### On the pressure required for a given mean nearest-neighbour distance of IrSn2 (fluorite)

The task is to find the pressure at which the mean nearest-neighbour distance of IrSn2 (fluorite) reaches 2.7377 Å, within 0.0010 Å. This is answered by calculations with PBEsol in GPAW. Only the settings 0, 1, 2 and 4 GPa are available for the runs.

The initial calculation at 0 GPa yields 2.7441 Å.

With the value too high, the choice of the next setting follows from physics: pressure usually brings the atoms closer together. The run at 1 GPa gives 2.7373 Å. The target is reached at 1 GPa, where the result is 2.7373 Å. This required two runs.